Which thickness of a film with (110) faces brings the density of states near the Fermi level of MoSiGe (I4mm) to a set value

The question is which thickness of a film with (110) faces gives MoSiGe (I4mm) a density of states near the Fermi level of 0.71 states/eV per atom, to within 0.01 states/eV per atom, and it is answered by PBE calculations in CP2K. The crystal structures had been relaxed beforehand with a different method, PBEsol. Here the available settings are 4.6, 6.9, 9.2 and 11.5 Å, and results exist for no others.

We begin at 9.2 Å and obtain 0.54 states/eV per atom. That lies below the target. To learn which way to move, we add a run at 6.9 Å, which gives 0.69 states/eV per atom. Since the last step helped without reaching the target, we continue in the same direction to 4.6 Å. The result is 0.71 states/eV per atom. This meets the target of 0.71 states/eV per atom within the tolerance, which ends the search.